Strain along [100] under uniaxial stress needed for a given volume per atom in Zr3HfO8 (Pmm2)

This search varies the strain along [100] under uniaxial stress for Zr3HfO8 (Pmm2). The target is a volume per atom of 10.972 Å³, give or take 0.005 Å³. The calculations use PBEsol in VASP 6.6.1. Runs are possible only at -1.5, -0.75, 0, +0.75 and +1.5 %.

At 0 %, the first run yields 11.021 Å³.

The current value is too high. The next setting follows from physics, because stretching a crystal usually gives it more volume. We choose -0.75 %. It yields 10.994 Å³.

A straight line through the two latest points suggests -1.36 %. Running at -1.5 %, as close as the settings allow, gives 10.969 Å³.

This falls within the tolerance of the target value, 10.972 Å³. The search ends after three runs.